At which biaxial strain in the (0001) plane does the volume per atom of ZrTaW4N6 (P3m1) hit 10.506 Å³, within 0.009 Å³? We find out by running PBEsol calculations in GPAW 26.7.0. The settings available for runs are 0, +0.5, +1 and +1.5 %, and only those.

Our first run is at +0.5 %. It comes out at 10.390 Å³. So far the result is too low. We know that stretching a crystal usually gives it more volume, so that points to +1 % as the next setting. It gives 10.450 Å³.

A linear estimate from the last two points puts the target near +1.47 %, so we run the closest setting, +1.5 %, and get 10.510 Å³. The search ends here, since this is within the tolerance. Total: three runs.